Finding the strain along [110] under uniaxial stress that gives Pt2Si (I4/mmm) a chosen volume per atom

This section looks for the strain along [110] under uniaxial stress at which Pt2Si (I4/mmm) has a volume per atom of 15.292 Å³. A deviation of 0.010 Å³ is allowed. The calculations use PBEsol in the unnamed plane-wave code. Runs are possible only at the following settings: -2, -1, 0, +1 and +2 %.

A first run is made at -1 %. It gives 15.233 Å³. So far the result is too low. Since stretching a crystal usually gives it more volume, the next setting should be 0 %. The run with 0 % gives 15.297 Å³. The result matches 15.292 Å³ within the tolerance. So the search stops after two runs.